At what pressure does the band gap of Ga2CuAuO4 (P-6m2) reach 0.28 eV, within 0.01 eV? This is determined by calculations with PBEsol in VASP 6.6.1. The runs are restricted to the settings 0, 3, 6 and 9 GPa. Intermediate values cannot be computed.

The initial run at 0 GPa gives a value of 0.24 eV. Since the first run was made at an extreme setting and returned a value that was too low, the search can continue in one direction only. The next run used 3 GPa and gave 0.28 eV. The result lies within the tolerance of the target value, so the search is complete after two runs.